Goal: find the biaxial strain in the (110) plane at which FeNi (P4/nmm) has a volume per atom of 11.21 Å³ (±0.01 Å³). All runs used PBE in Quantum ESPRESSO. Runs are only available at -2, -1, 0, +1 and +2 %.

I started at 0 % and got 11.33 Å³.

The value is too high, and since stretching a crystal usually gives it more volume, the next run uses -2 %. It gives 11.21 Å³. That meets the target of 11.21 Å³ within the tolerance, so no further runs are needed.